Volume per atom of HfS2 (CdI2 type) as a function of biaxial strain in the (0001) plane

Exercise: at which biaxial strain in the (0001) plane does the volume per atom of HfS2 (CdI2 type) reach 21.8 Å³, within 0.1 Å³? We answer this with MACE-MPA-0+D3(BJ) calculations in MACE. Consider only -3, -1.5, 0, +1.5 and +3 %, since runs at any other setting are not possible here.

At -1.5 %, the calculation yields 21.1 Å³. With the value too low, the next setting is chosen on the side indicated by the fact that stretching a crystal usually gives it more volume. This is +1.5 %, and the result is 22.1 Å³. From the last two runs, a linear estimate gives +0.6 %. The run at the nearest setting, 0 %, yields 21.6 Å³. Result. Between 0 % and +1.5 % there is no further setting, and the target 21.8 Å³ lies between their results. Neither is within the tolerance. The best available choice is 0 %, which gives 21.6 Å³. Interpolating linearly, the target corresponds to about +0.6 %.

The runs described above are listed below in the order in which they were made.

| strain (%) | volume per atom (Å³) |
|---|---|
| -1.5 | 21.1 |
| 1.5 | 22.1 |
| 0 | 21.6 |